The search covers 11 crystals of space group Cm that contain sulfur. Sought: a band gap of 1.2 eV within 0.1 eV, calculated with PBE in VASP 6.6.1, one candidate per run. Volume per atom of each candidate, from earlier calculations:

```
candidate      volume per atom (Å³)
Mg3Hg3Se5S                    28.12
Ge2Sn2Te3S                    28.75
MgZn4Cd3Se3S5                 23.93
CuAg2TeS3Cl                   23.89
Hg6Te5S                       35.18
MnCdS2                        23.58
ZnCdHg2S4                     24.91
Hf2Pt2SeS7                    21.83
Mg5CdTe3Se2S                  30.27
Ba3PbS2O10                    18.05
MgZn5S6                       20.69
```

The choice of candidate relies on earlier results for crystals of space group Cm that contain sulfur, in which a larger volume per atom mostly came with a smaller band gap.

For Ba3PbS2O10, calculated first, the result is 3.5 eV. The result is too high. The next candidate is Mg3Hg3Se5S, with a larger volume per atom of 28.12 Å³. It gives 0.3 eV. From a linear estimate the target lies at a volume per atom of about 25.29 Å³. ZnCdHg2S4, with 24.91 Å³, comes nearest of those left and gives 0.3 eV. Since the value is below the target, MgZn5S6 follows, with its smaller volume per atom of 20.69 Å³. It gives 2.2 eV. The last two results, joined by a straight line, place the target near a volume per atom of 22.91 Å³. Of the remaining candidates, MnCdS2 (23.58 Å³) is closest. Result 1.2 eV. This crystal is the one sought. Search complete.